# Screening films with (001) faces for a given ionisation energy

Which of 9 films with (001) faces has an ionisation energy of 9.507 eV, within 0.060 eV? The ionisation energy is calculated with PBE+D3(BJ) in GPAW, one candidate at a time. The geometries had been relaxed with PBEsol before the present calculations. Previous calculations provide the following band gap for the candidates.

| candidate | crystal structure | film | band gap (eV) |
|---|---|---|---|
| GaInO3(001) | C2/m | 11.8 Å | 0.57 |
| SiO2(001) | P4_12_12 | 10.6 Å | 3.77 |
| CaBr2(001) | Pnnm | 4.3 Å | 4.93 |
| SiGeO4(001) | P2_1/c | 7.0 Å | 2.88 |
| GeO2(001) | rutile | 11.6 Å | 0.53 |
| LiF(001) | rock salt | 22.0 Å | 6.82 |
| Na2CdSnS4(001) | I-42m | 6.6 Å | 0.69 |
| NaPF6(001) | Fm-3m | 7.8 Å | 7.18 |
| LiSbS2(001) | C2/c | 5.5 Å | 0.71 |

For films with (001) faces, earlier results link a larger band gap to a higher ionisation energy in most cases. Candidates are chosen with this in mind.

The search starts with CaBr2(001), which gives 7.254 eV. Too low. A crystal with a larger band gap is chosen, NaPF6(001) (7.18 eV), and gives 9.513 eV. This matches 9.507 eV within the tolerance. The search ends here.